The aim is a minimum optical phonon frequency of 120.1 cm⁻¹ (tolerance 0.6 cm⁻¹) for RuMo (WC type), to be reached by varying the biaxial strain in the (0001) plane. Calculations use PET-MAD-S 1.6 in UPET 0.3.1. Runs can be carried out only at -0.8, 0, +0.8 and +1.6 %, with no intermediate settings.

The search begins at 0 %, with a result of 117.0 cm⁻¹.

With the result below the target and only one point available, a run at +0.8 % tests the direction. It returns 120.4 cm⁻¹.

The search is complete after two runs, since this value matches the target within the tolerance.

Between the runs, the exact value of 120.1 cm⁻¹ corresponds to about +0.729 %.